Calculations at the PBEsol level in GPAW are used here to find at which pressure the volume per atom of Cu2Ag3AuSn2 (Amm2) equals 14.9 Å³, within 0.1 Å³. Runs are possible only at the following settings: 0, 5, 10, 15 and 20 GPa.

The search begins at 0 GPa, which gives 16.9 Å³. So far the result is too high. It is known that pressure lowers the volume per atom. Following this, the search moves to 10 GPa and obtains 15.7 Å³.

A straight line through the last two runs reaches the target at about 16.7 GPa. The nearest available setting is 15 GPa, which gives 15.3 Å³. From the last two runs, a straight line puts the target at about 20.0 GPa. Closest to that is 20 GPa, with a result of 14.9 Å³. Here the result falls within the tolerance around the target 14.9 Å³, and the search ends.